**The minimum direct gap of NaYF4 (R-3m) as a function of pressure**

A series of PBE0@PBE calculations in GPAW 26.7.0 was undertaken to establish the pressure at which the minimum direct gap of NaYF4 (R-3m) lies within 0.03 eV of 10.10 eV. All calculations start from structures that had previously been relaxed with LDA. Only the settings 0, 2.5, 5 and 7.5 GPa are open to calculation in the present work.

The initial run was made at 5 GPa and produced 10.33 eV.

As the value is too high and the direction of the dependence is not yet known, a second run followed at 7.5 GPa, with the result 10.45 eV.

On a straight-line estimate through the last two results, the target lies at about 0.2 GPa. The next run was therefore made at 0 GPa, the nearest possible setting, and gave 10.05 eV.

Since the target falls between the values obtained at 0 GPa and 5 GPa, an intermediate setting, 2.5 GPa, was chosen next. The result was 10.19 eV.

The available settings do not permit a result within the tolerance. The results for 0 GPa and 2.5 GPa, which are adjacent, bracket the target of 10.10 eV without either falling inside the tolerance. The setting 0 GPa comes nearest, with 10.05 eV, and linear interpolation gives an estimate of about 0.9 GPa for the target.